Crystals of space group Cmmm that contain molybdenum: locating a crystal with a prescribed maximum zone-centre phonon frequency without LO shift

Among 16 crystals of space group Cmmm that contain molybdenum, the aim was to find one with a maximum zone-centre phonon frequency without LO shift of 181.56 cm⁻¹ within 30.00 cm⁻¹. The maximum zone-centre phonon frequency without LO shift was calculated for one candidate at a time with MACE-MPA-0 in MACE. For each candidate, the mean nearest-neighbour distance was already available from earlier calculations and is listed here.

```
candidate  mean nearest-neighbour distance (Å)
W3MoSi8                                  2.607
Ti2Mo2CN                                 2.066
AgMo                                     2.674
Ta5MoC6                                  2.210
Co2WMo                                   2.632
Hf2Mo2CN                                 2.153
MoSiGe                                   2.638
MoSnS4                                   2.432
MoTe2O9                                  1.925
AlMo                                     2.698
TiMo                                     2.681
W2MoO9                                   1.928
NbCo2Mo                                  2.665
WMoO6                                    1.925
TaCo2Mo                                  2.660
Re2MoO9                                  1.897
```

Earlier results for crystals of space group Cmmm that contain molybdenum had shown a tendency for those with a larger mean nearest-neighbour distance to have a lower maximum zone-centre phonon frequency without LO shift, and the search made use of this.

The initial candidate, Hf2Mo2CN, gave a maximum zone-centre phonon frequency without LO shift of 601.64 cm⁻¹. Since the value exceeded the target, the next candidate had a larger mean nearest-neighbour distance. This was TaCo2Mo (2.660 Å), which gave 205.95 cm⁻¹. The search was concluded with TaCo2Mo, which yielded 205.95 cm⁻¹ after two runs.